Using PBEsol in Quantum ESPRESSO, we calculate the entropy at 298 K of 10 crystals of two elements one at a time until one comes to 16.8 J/(K·mol of atoms), within 1.0 J/(K·mol of atoms). The following table collects the volume per atom of the candidates, as found in earlier calculations.

```
candidate	structure	volume per atom (Å³)
YZn	CsCl type	21.77
MgH2	rutile	10.02
AlH3	R-3c	8.02
SiPb2	fluorite	28.34
OsP4	P2_1/c	15.27
LiPd	CsCl type	12.70
Mo3Ge	Pm-3n	14.75
InP	wurtzite	25.32
In2Pt	antifluorite	21.36
ZnAu	CsCl type	15.24
```

Among crystals of two elements, a larger volume per atom has mostly gone together with a higher entropy at 298 K in earlier results, and we use this to choose. The first candidate is ZnAu, with an entropy at 298 K of 46.8 J/(K·mol of atoms). The result lies above the target. We therefore move to AlH3, with a smaller volume per atom of 8.02 Å³, and obtain 7.8 J/(K·mol of atoms). A linear estimate based on the last two results suggests a volume per atom of about 9.69 Å³. We therefore calculate MgH2, whose volume per atom of 10.02 Å³ is the nearest remaining, and find 10.9 J/(K·mol of atoms). From a straight line through the last two results, the target should lie at a volume per atom of about 13.83 Å³. Among the remaining crystals, Mo3Ge is closest with 14.75 Å³. Its result is 28.4 J/(K·mol of atoms). Fitting a straight line to the last two results gives a volume per atom of about 11.61 Å³ for the target. The best match left is LiPd, with 12.70 Å³, and it gives 28.0 J/(K·mol of atoms). The search ends without a match. On the results so far and the rule guiding the search, the crystal sought should have a volume per atom between 10.02 Å³ and 12.70 Å³, yet none of the untried candidates falls in that range. The closest result was that of MgH2, at 10.9 J/(K·mol of atoms).